The question is at which share of S replaced by Se the lattice parameter a of NaCu4S4 (P-3m1) reaches 4.023 Å, within 0.010 Å. Calculations with PET-OMat-S in UPET answer it. Runs can be carried out at 0, 25, 50, 75 and 100 % and at no other settings.

We begin with a run at 0 %. This gives 3.815 Å. The first run was made at a setting at one end of the range, and its value was too low, so only settings on one side remain. The next run therefore uses 25 %, which gives 3.860 Å. The change was in the right direction. It was too small. A run further on, at 50 %, gives 3.909 Å. The direction was right, but the step was too short. We go further, to 100 %. This gives 4.019 Å. The result lies within the tolerance. The search took four runs in total.